To find the strain along [001] under uniaxial stress at which the volume per atom of Zr3Ge3N8 (Imm2) comes to 12.493 Å³ (within 0.008 Å³), I did a series of MACE-MPA-0 calculations with MACE. Only -1, 0, +1 and +2 % are available as settings for these runs.

First I tried 0 % and got 12.432 Å³. With the current value too low, and given that stretching a crystal usually gives it more volume, the sensible next step was +1 %. It produced 12.489 Å³. Since that falls inside the tolerance, no further runs were needed. In total it took two runs.